# Tuning the maximum zone-centre phonon frequency without LO shift of Ti (hcp) by pressure

At which pressure does the maximum zone-centre phonon frequency without LO shift of Ti (hcp) come to 221.9 cm⁻¹, within 3.0 cm⁻¹? Calculations with PBEsol in the unnamed plane-wave code are used to answer this. Only the following settings can be computed: 0, 3, 6, 9 and 12 GPa.

The first run, at 0 GPa, gives 192.5 cm⁻¹. Starting from an extreme setting gave a value that is too low. That leaves settings on one side only, and the next run, with 6 GPa, gives 221.9 cm⁻¹. The value falls inside the tolerance, which ends the search.